We search for the biaxial strain in the (0001) plane that brings the mean nearest-neighbour distance of InP (wurtzite) to 2.564 Å within 0.002 Å, using GFN1-xTB in tblite 0.8.0. We can run calculations only at -2, -1, 0, +1 and +2 %.

Starting at 0 %, the result is 2.588 Å. The current result is too high, and stretching a crystal usually moves its atoms apart. The search therefore tries −1 % next and obtains 2.575 Å. A straight line through the last two runs reaches the target at about −1.8 %. The nearest available setting is −2 %, which gives 2.563 Å. The result lies within the tolerance, which ends the search after three runs.